Finding the biaxial strain in the (001) plane at which BeTe (zinc blende) reaches a target density

To determine at which biaxial strain in the (001) plane the density of BeTe (zinc blende) comes to 5.10 g/cm³ (within 0.01 g/cm³), we performed a series of PBEsol calculations with Quantum ESPRESSO. Runs can be carried out only at -1.6, -0.8, 0, +0.8 and +1.6 %, with no intermediate settings.

The search starts at 0 % with a result of 5.15 g/cm³.

It is known that stretching a crystal usually lowers its density. As the value reached so far is too high, the search moves to the side this points to, where +0.8 % gives 5.10 g/cm³. With this result inside the tolerance, the search stops, having taken two runs in total.